For Ru4Ge3Sn (R3), the density depends on biaxial strain in the (0001) plane. Which value gives 10.01 g/cm³, within 0.01 g/cm³? vdW-DF-cx calculations in SIESTA decide. We may pick from 0, +0.8, +1.6 and +2.4 %. No other setting can be run.

At 0 %, the first run gives 10.12 g/cm³.

We know that stretching a crystal usually lowers its density. The current value is too high. This points to +0.8 % as the next setting. The result is 10.01 g/cm³. Close enough. The target of 10.01 g/cm³ is reached, and the search ends after two runs.